The question was which of 9 crystals of space group Pmc2_1 that contain silicon had a longitudinal speed of sound of 5.099 km/s, within 0.070 km/s. The longitudinal speed of sound was calculated for one candidate at a time with PET-OMAD-S in UPET 0.3.1. Each candidate's mean atomic mass had been known before the search and is given here.

<table>
<tr><th>candidate</th><th>mean atomic mass (u)</th></tr>
<tr><td>Zr2SiC</td><td>55.64</td></tr>
<tr><td>Pt4Si3Ge</td><td>117.15</td></tr>
<tr><td>PdPtSi2</td><td>89.42</td></tr>
<tr><td>PdPtSiGe</td><td>100.55</td></tr>
<tr><td>Nb2SiC</td><td>56.48</td></tr>
<tr><td>Pd2SiGe</td><td>78.39</td></tr>
<tr><td>NbPt2Si3</td><td>94.55</td></tr>
<tr><td>TiPdSi2</td><td>52.61</td></tr>
<tr><td>ZrPtSi2</td><td>85.62</td></tr>
</table>

The choice of candidates followed earlier results for crystals of space group Pmc2_1 that contain silicon, in which a higher mean atomic mass mostly came with a lower longitudinal speed of sound.

1. For the first candidate, PdPtSi2, the result was 4.998 km/s.
2. The value lay below the target, so Pd2SiGe, with a lower mean atomic mass (78.39 u), followed. It gave 5.029 km/s.

This crystal matched the target of 5.099 km/s, and the search was ended after two runs.